## Selecting from crystals that contain lanthanum by formation energy

The search covers 9 crystals that contain lanthanum. Sought: a formation energy of -3.338 eV/atom within 0.100 eV/atom, calculated with MACE-MPA-0 in MACE, one candidate per run.

Volume per atom of each candidate, from earlier calculations:

\begin{tabular}{lrr}
\hline
candidate & structure & volume per atom (Å³) \\
\hline
Ba2LaCu3O6 & P4/mmm & 15.88 \\
LaGa5Co & P4/mmm & 18.91 \\
SrLaTi2O6 & I-42m & 12.33 \\
LaRh2Ge2 & I4/mmm & 18.99 \\
LaY2AlO6 & Pmn2\_1 & 14.35 \\
LaYGa2O6 & I-42m & 11.72 \\
La2HfTiO7 & Imma & 13.70 \\
LaAl2 & cubic Laves & 22.45 \\
La4Zn8AsP3C4 & I4mm & 18.47 \\
\hline
\end{tabular}

Among crystals that contain lanthanum, those with a larger volume per atom have mostly had a higher formation energy in earlier results. The choice follows this trend. First run on La4Zn8AsP3C4: -0.254 eV/atom. A smaller volume per atom should lower the result. Candidate SrLaTi2O6 (12.33 Å³) gives -3.361 eV/atom. That matches the target within tolerance. The search ends with this crystal.